We search 16 crystals of space group P2/m that contain oxygen for one with a maximum zone-centre phonon frequency without LO shift of 671.5 cm⁻¹, within 9.0 cm⁻¹. One candidate at a time is calculated with SevenNet-l3i5 in SevenNet.

The following table gives the bulk modulus of the candidates, taken from earlier calculations.

```
candidate   bulk modulus (GPa)
VAlCd4O8                 132.2
Hf2TiTaO8                184.8
Mg4HfSnO8                130.7
Mg2ZnCd3O6               112.6
Mg4GaCuO6                136.5
AlGaSnO5                 149.6
Na3Co3GeO8               109.8
HfRu2MoO8                197.5
HfSiSn2O8                207.4
HfTi2SiO8                223.9
AlAuSb4O12               132.3
Zr2HfSiO8                218.2
TaNb3O8                  204.3
HfZn4SnO8                149.0
ScGaSnO5                 136.2
AlInCu2O4                150.0
```

Among crystals of space group P2/m that contain oxygen, a higher bulk modulus mostly goes with a higher maximum zone-centre phonon frequency without LO shift, as earlier results show. We use this to choose among the candidates. Starting with HfSiSn2O8, we obtain 799.4 cm⁻¹. The result is above the target. The next choice is a crystal with a lower bulk modulus: AlGaSnO5, at 149.6 GPa. It gives 755.5 cm⁻¹. Too high. Following the rule of thumb, we pick Na3Co3GeO8, with a lower bulk modulus of 109.8 GPa. The result is 644.7 cm⁻¹. Linear estimate: a bulk modulus of about 119.4 GPa. Nearest candidate left: Mg2ZnCd3O6, with 112.6 GPa. Result: 534.3 cm⁻¹. Against the expected tendency, Mg2ZnCd3O6 moved the result away from the target. The bulk modulus alone does not determine the outcome. The search goes on. To raise the result, we choose a higher bulk modulus. The candidate HfZn4SnO8 (149.0 GPa) gives 665.3 cm⁻¹. The value is within the tolerance. This crystal is therefore the one sought, and the search ends after five runs.